## Maximum zone-centre phonon frequency without LO shift as a criterion for choosing among crystals of space group P-3m1

This entry searches 8 crystals of space group P-3m1 for a maximum zone-centre phonon frequency without LO shift of 524 cm⁻¹, allowing a deviation of 5 cm⁻¹. Each candidate is calculated separately with LDA in CP2K. The table below gives, for each candidate, the mean nearest-neighbour distance obtained in earlier calculations.

```
candidate  mean nearest-neighbour distance (Å)
Sn6SeS5                                  2.856
GePb2Se3                                 2.892
Y2Se3                                    2.792
Al2Cu                                    2.514
Y2S3                                     2.673
Sc2Ge2Se5                                2.670
Y2O3                                     2.237
Sc4GeTe7                                 2.842
```

Within crystals of space group P-3m1, earlier calculations show that a lower maximum zone-centre phonon frequency without LO shift mostly accompanies a larger mean nearest-neighbour distance. Candidates are chosen with this in mind.

The search begins with GePb2Se3. Its maximum zone-centre phonon frequency without LO shift is calculated to be 172 cm⁻¹. A smaller mean nearest-neighbour distance is called for, as the last value was too low. For Y2O3, with a mean nearest-neighbour distance of 2.237 Å, the calculation gives 526 cm⁻¹. Since this result is within the tolerance, the crystal in question is the one looked for.